The question addressed here is what pressure gives SrTiN2 (P4/nmm) a band gap of 0.55 eV, allowing a deviation of 0.01 eV. It is answered by calculations with PBEsol in VASP 6.6.1. The setting may take the values 0, 5, 10, 15 and 20 GPa and no others.

The value obtained at 0 GPa, the starting point, is 0.70 eV.

With the first run at the outermost setting and its value too high, only settings on the opposite side are left to consider. The next run, at 10 GPa, gives 0.60 eV.

Fitting a straight line to the two most recent points suggests about 15.0 GPa. The closest setting that can be used is 15 GPa, where the result is 0.55 eV.

This value meets the target within the tolerance, and the search is therefore complete.